The electron affinity of films that contain indium and the search for a target value

This section identifies which of 11 films that contain indium has an electron affinity of 3.66 eV, within 0.02 eV. We calculated candidates one by one with revPBE in GPAW 26.7.0. All structures were first relaxed with PBEsol. We list below the band gap of each candidate. The values come from earlier calculations.

| candidate | crystal structure | film | band gap (eV) |
|---|---|---|---|
| In2AsP(11-20) | P3m1 | 6.3 Å | 1.187 |
| VInC2(11-20) | R3m | 10.2 Å | 0.328 |
| GaIn2AsP2(100) | Imm2 | 8.2 Å | 1.243 |
| In3SbP2(11-20) | P3m1 | 8.6 Å | 1.162 |
| Sc3In2N5(001) | – | 11 Å, In at the surface | 0.241 |
| InBAsP(11-20) | P3m1 | 3.7 Å | 1.098 |
| In3Sb2As(11-20) | P3m1 | 9.0 Å | 0.883 |
| Ga2InP3(010) | Imm2 | 17.7 Å | 0.939 |
| ScInN2(110) | P4/mmm | 9.1 Å | 0.147 |
| Al3In2N5(001) | – | 10 Å, In at the surface | 0.282 |
| Ga2InSbP2(11-20) | P3m1 | 8.1 Å | 0.915 |

We guided the choice by a trend seen in earlier results for films that contain indium. Those with a larger band gap mostly show a larger electron affinity.

Ga2InSbP2(11-20) was calculated first. It gives 3.73 eV. The value is too high. The next candidate, VInC2(11-20), has a smaller band gap of 0.328 eV and gives 3.66 eV. The result is within the tolerance, so the search ends with this crystal after two runs.